This section looks for a crystal among 12 crystals of space group Cmmm that contain tungsten whose volume per atom is 16.119 Å³, within 0.200 Å³. Candidates are calculated one after another with LDA in VASP 6.6.1.

Below, each candidate is shown with its mean atomic mass, which is available in advance.

```
candidate,mean atomic mass (u)
Hf2TaWO8,70.81
WMoSi4,65.36
TaW,182.39
TiW,115.85
VW,117.39
W3MoO12,52.47
ZrV2W3,124.10
VWO4,49.80
Hf2WMoO8,63.73
NbW,138.37
TiV2WO8,38.47
TaWMo4,124.77
```

Earlier results for crystals of space group Cmmm that contain tungsten show that those with a higher mean atomic mass mostly have a larger volume per atom. This guides the choice of candidates. For Hf2WMoO8, the first candidate, the result is 11.656 Å³. That is too low, so a crystal with a higher mean atomic mass comes next: TaWMo4, with 124.77 u. It gives 15.457 Å³. Following a straight line through the previous two results, a mean atomic mass of about 135.40 u should hit the target. The candidate nearest to that is NbW (138.37 u), giving 16.166 Å³. With this result, the search has found its crystal.